# Adjusting the biaxial strain in the (100) plane to reach a wanted mean nearest-neighbour distance in Sc2AlN3 (C2/c)

The task is to find the biaxial strain in the (100) plane that brings the mean nearest-neighbour distance of Sc2AlN3 (C2/c) to 2.144 Å, within 0.001 Å. Each run is a calculation with PBEsol in GPAW 26.7.0. Runs are possible only at the settings 0, +0.5, +1 and +1.5 %.

The first run is at 0 %. It gives 2.126 Å. We have a value that is too low. It is known that stretching a crystal usually moves its atoms apart. That points the search toward +1 %. With +1 % we obtain 2.138 Å.

A linear estimate from the last two runs gives about +1.50 %. The nearest setting we can use is +1.5 %. There the value is 2.143 Å. The result agrees with the target 2.144 Å within the tolerance. We stop after three runs.